Which pressure yields a mean nearest-neighbour distance of 3.263 Å (within 0.003 Å) for SrHfBi2Sb4 (P4/mmm)? We answer with MACE-MPA-0 calculations in MACE. Runs are possible at 0, 1, 2, 3 and 4 GPa, and at no other setting.

The first run, at 0 GPa, gives 3.270 Å. We know that pressure usually brings the atoms closer together. With the current value too high, this points to 2 GPa, which yields 3.237 Å.

The runs at 0 GPa and 2 GPa bracket the target. We try 1 GPa in between and obtain 3.253 Å. No available setting meets the tolerance. The neighbours 0 GPa and 1 GPa bracket the target 3.263 Å, and 0 GPa comes closest with 3.270 Å. Linear interpolation between them puts the target at about 0.4 GPa.